The question is at which biaxial strain in the (0001) plane the volume per atom of Zr4AlCdC2 (P-6m2) comes to 17.02 Å³, within 0.04 Å³. The runs use PET-OMAD-S in UPET 0.3.1. The choice of setting is limited to -1.5, -0.75, 0, +0.75 and +1.5 %.

Start at 0 %. The run gives 17.38 Å³. The value is too high. We know that stretching a crystal usually gives it more volume. So we move to −0.75 %. The result is 17.20 Å³. A straight line through the last two runs reaches the target at about −1.50 %. The nearest available setting is −1.5 %. It gives 17.02 Å³. The target 17.02 Å³ is met within the tolerance. The search ends here.